At which pressure does the volume per atom of ScZn2Se3F (P-6m2) come to 16.46 Å³, within 0.06 Å³? This is determined here by calculations with PBEsol, carried out in Quantum ESPRESSO 7.5. Runs can be performed at 0, 2, 4 and 8 GPa, and at no settings in between.

The first run, at 0 GPa, gives 17.07 Å³.

At this point the result is too high. It is known that pressure lowers the volume per atom. This points the search toward 4 GPa, where the value is 16.42 Å³. This meets the target of 16.46 Å³ within the tolerance, so the search stops after two runs.